Finding the biaxial strain in the (110) plane that gives HfSiO4 (I4_1/amd) the wanted density

Using r2SCAN0 in the unnamed plane-wave code, we search for the biaxial strain in the (110) plane that gives HfSiO4 (I4_1/amd) a density of 6.93 g/cm³, within 0.01 g/cm³. The settings available for the runs were -2, -1, 0, +1 and +2 %, and no others.

The search begins at 0 %, with a result of 7.04 g/cm³. The value so far is too high. Since stretching a crystal usually lowers its density, the next setting should lie on the side that corrects this, so we try +2 %, which gives 6.93 g/cm³. The result is within the tolerance, so the search is complete after two runs in total.